# A search among films with (100) faces for a given ionisation energy

The question here is which of 10 films with (100) faces has an ionisation energy of 7.564 eV, within 0.060 eV, where the ionisation energy is calculated with LDA in VASP one candidate at a time. The crystal structures used here had been relaxed beforehand with r2SCAN.

For each candidate, the band gap is known from earlier work, and the table below summarises it.

```json
[
  {"candidate": "MgGa2SiN4(100)", "crystal structure": "I-42m", "film": "11.4 Å", "band gap (eV)": 0.198},
  {"candidate": "NbVBi2O8(100)", "crystal structure": "I-4m2", "film": "11.1 Å", "band gap (eV)": 2.516},
  {"candidate": "Sr2ZrTiO6(100)", "crystal structure": "I4/m", "film": "11.2 Å", "band gap (eV)": 2.917},
  {"candidate": "InI(100)", "crystal structure": "Cmcm", "film": "4.7 Å", "band gap (eV)": 2.032},
  {"candidate": "MgZn2Te3(100)", "crystal structure": "Imm2", "film": "8.7 Å", "band gap (eV)": 1.935},
  {"candidate": "GaTlTe2(100)", "crystal structure": "I4/mcm", "film": "12.5 Å", "band gap (eV)": 0.646},
  {"candidate": "ScTaO4(100)", "crystal structure": "I-4m2", "film": "5.9 Å", "band gap (eV)": 2.167},
  {"candidate": "YClO(100)", "crystal structure": "P4/nmm", "film": "5.8 Å", "band gap (eV)": 3.706},
  {"candidate": "NbCrO4(100)", "crystal structure": "I-4m2", "film": "7.7 Å", "band gap (eV)": 0.165},
  {"candidate": "In2CuAsSe2(100)", "crystal structure": "I-4m2", "film": "8.4 Å", "band gap (eV)": 0.243}
]
```

To pick candidates, we rely on what earlier results for films with (100) faces show: those with a larger band gap mostly also have a higher ionisation energy.

Starting with MgGa2SiN4(100), the ionisation energy is 6.208 eV. Below target. A candidate with a larger band gap is taken: NbVBi2O8(100), band gap = 2.516 eV, giving 7.593 eV. That matches the target of 7.564 eV closely enough, and this crystal is the one the search was after.